# Matching a target formation energy within crystals that contain indium

Which of 11 crystals that contain indium reaches a formation energy of −1.4333 eV/atom within 0.0500 eV/atom? We answer this by calculating each candidate in turn with PET-OMAD-S in UPET 0.3.1. The table below lists the mean nearest-neighbour distance of every candidate from earlier calculations.

| candidate | structure | mean nearest-neighbour distance (Å) |
|---|---|---|
| InPt3 | Cu3Au type | 2.822 |
| YScInN3 | P3m1 | 2.308 |
| GaIn4Sb3AsP | Cm | 2.591 |
| Sc6AlInN8 | P-42m | 2.043 |
| InCd2AgSe4 | I-42m | 2.613 |
| InBBi2 | R3m | 2.546 |
| GaIn2 | I4/mmm | 3.075 |
| Li2InAg | F-43m | 2.808 |
| Ga2InP3 | Cmc2_1 | 2.383 |
| V4InC3 | P6_3/mmc | 2.130 |
| Na8MgIn3Pb4 | P-6m2 | 3.161 |

Among crystals that contain indium, a larger mean nearest-neighbour distance mostly goes with a higher formation energy, according to earlier results. The search uses this to pick the next candidate.

1. YScInN3 comes first and gives −1.2398 eV/atom.
2. The result exceeds the target. We therefore pick V4InC3, whose mean nearest-neighbour distance is smaller at 2.130 Å, and obtain −0.5164 eV/atom.
3. V4InC3 breaks the rule of thumb, since its result moves away from the target. Other factors besides the mean nearest-neighbour distance matter, so the search continues. Since the value lies above the target, we choose a smaller mean nearest-neighbour distance and calculate Sc6AlInN8 (2.043 Å), which gives −1.4529 eV/atom.

It is the crystal the search is after, so no further candidate is checked.